Calculations with PBEsol in VASP are used to find, among 12 crystals that contain tin, one whose effective electron mass is 0.335 mₑ within 0.020 mₑ. Candidates are taken one at a time.

Earlier calculations provide the band gap of every candidate, as listed in the following table.

| candidate | band gap (eV) |
|---|---|
| Ge2SnN4 (R3m) | 1.00 |
| Cs2SnPbI5Br (Pmmm) | 0.63 |
| Sr2SnO4 (Cmce) | 2.97 |
| Hf2SiSnO8 (Pm) | 2.74 |
| Zr2GeSnO8 (I-42m) | 2.48 |
| Zn2Sn3O8 (C2/m) | 1.38 |
| MgAg2SnS4 (I-4) | 0.69 |
| SiSnS4 (C2) | 1.63 |
| TaSn2BiO6 (Amm2) | 2.06 |
| K2SnF6 (P-3) | 5.27 |
| NaLaHfSnO6 (I-4) | 4.02 |
| K2SnF4 (I4/mmm) | 2.17 |

Earlier results for crystals that contain tin show that those with a larger band gap mostly have a larger effective electron mass. This trend, which holds for crystals that contain tin, guides the choice of candidates. The first calculation, for TaSn2BiO6, yields 0.723 mₑ. This is too high, so the next candidate has a smaller band gap: Cs2SnPbI5Br, with 0.63 eV. It gives 0.119 mₑ. On a straight line through the two latest results, the target corresponds to a band gap of about 1.14 eV. Among the remaining candidates Ge2SnN4 is nearest, with 1.00 eV. Its value is 0.148 mₑ. Since the result falls short of the target, SiSnS4 is chosen next for its larger band gap of 1.63 eV. Its value is 0.639 mₑ. A linear estimate based on the last two results puts the required band gap at about 1.24 eV. The nearest candidate left is Zn2Sn3O8, with 1.38 eV, and the calculation gives 0.226 mₑ. Summary of the unsuccessful search: according to the rule used and the results to date, the required band gap lies between 1.38 eV and 1.63 eV. No candidate left untried falls in that range. Closest value: 0.226 mₑ, obtained for Zn2Sn3O8.